# What biaxial strain in the (100) plane gives Mg3BN3 (P4/mmm) the mean nearest-neighbour distance we want?

At which biaxial strain in the (100) plane does the mean nearest-neighbour distance of Mg3BN3 (P4/mmm) reach 1.7687 Å, give or take 0.0010 Å? Calculations with PET-MAD-S 1.6 in UPET can answer that. Runs are possible at -0.75, 0, +0.75 and +1.5 %, and at no other settings.

We start at 0 % and get 1.7526 Å.
Physics gives a clear hint here, since stretching a crystal usually moves its atoms apart. As the value so far is too low, the next step is +0.75 %, which yields 1.7604 Å.
A straight line through the last two runs reaches the target at about +1.55 %. The nearest available setting is +1.5 %, which gives 1.7682 Å.
This meets the target of 1.7687 Å within the tolerance, so no further runs are needed. In all, the search took three runs.